I want to know at what biaxial strain in the (001) plane the mean nearest-neighbour distance of Ba3Ti2SnO9 (Cmmm) comes to 2.1689 Å, within 0.0020 Å, and I determine this from PBE calculations run in GPAW. I can run the calculation at -3, -2, -1 and 0 % and at no other setting.

My first setting was 0 %, which gives 2.1736 Å.

Status: the value is too high. From physics, stretching a crystal usually moves its atoms apart. I therefore ran -1 % next, which returned 2.1625 Å. Conclusion: no available setting gives 2.1689 Å within tolerance. The results for -1 % and 0 %, which sit next to each other, fall on either side of it. 0 % comes closest with 2.1736 Å. Interpolating linearly between the two, I expect the target at about -0.4 %.